**Searching nitrogen-doped crystals for a given substitution energy**

Among 12 nitrogen-doped crystals, we look for one with a substitution energy of 5.5 eV, within 0.3 eV, calculating each candidate separately with SevenNet-l3i5 in SevenNet. Earlier calculations give the change in volume per atom for every candidate, as shown in the table.

```
candidate	crystal structure	defect	change in volume (%)
Mg3Zn2O5	R-3m	N-doped, cell of 40 atoms	-0.2
ZrO2	P4_2/mnm	N-doped, cell of 24 atoms	0.7
ReO3	ReO3 type	N-doped, cell of 32 atoms	0.3
Ti3NbAl2C2	P3m1	N-doped, cell of 32 atoms	-0.3
Li4SiO4	P-1	N-doped, cell of 36 atoms	1.0
Ba2LaTaO6	R-3	N-doped, cell of 30 atoms	0.4
SrRuO3	Imma	N-doped, cell of 30 atoms	0.5
HfGeO4	I4_1/a	N-doped, cell of 24 atoms	0.4
LaRh3B	Pm-3m	N-doped, cell of 40 atoms	-0.2
ZnO	P4_2/mnm	N-doped, cell of 32 atoms	-0.1
ZrSiC2	R3m	N-doped, +3.6% biaxial strain in the (0001) plane, cell of 28 atoms	-0.9
ZrTiO4	C2/m	N-doped, cell of 36 atoms	0.4
```

Among nitrogen-doped crystals, a larger change in volume per atom mostly goes with a higher substitution energy, according to earlier results. The search uses this to choose the next candidate. The search begins with N-doped LaRh3B. Its substitution energy is 1.3 eV. The value falls short of the target, so the next choice is N-doped SrRuO3, whose change in volume per atom is larger at 0.5 %. Its result is 2.9 eV. The result lies below the target. The next candidate therefore has a larger change in volume per atom: N-doped Li4SiO4, at 1.0 %, which gives 5.6 eV. With this result, the search has found its crystal after three runs.